### Searching crystals of space group I4_1/amd for a target effective electron mass

We look for a crystal with an effective electron mass of 1.17 mₑ, allowing 0.03 mₑ, among 8 crystals of space group I4_1/amd. One candidate at a time is calculated with r2SCAN in GPAW 26.7.0. Before these calculations, the structures had been relaxed with another method, PBEsol. Previous calculations provide the band gap of each candidate. They are listed in the table below.

\begin{tabular}{lr}
\hline
candidate & band gap (eV) \\
\hline
CaMoO4 & 4.10 \\
ScAgO2 & 0.68 \\
KScO2 & 3.10 \\
SnO2 & 2.26 \\
LiScO2 & 4.53 \\
CaWO4 & 4.78 \\
TiO2 & 2.57 \\
CaCrO4 & 2.53 \\
\hline
\end{tabular}

For crystals of space group I4_1/amd, previous results suggest a simple guide: where the band gap is larger, the effective electron mass is mostly larger as well. The candidates are picked with this in mind.

The search starts with ScAgO2, which gives 0.38 mₑ.

The value is too low. A larger band gap should help, so KScO2 (3.10 eV) is next. Its result is 0.84 mₑ.

The result falls short, and the next choice is CaMoO4, whose band gap of 4.10 eV is larger. It yields 1.20 mₑ.

That is within the tolerance of the target, and this crystal is the one we wanted.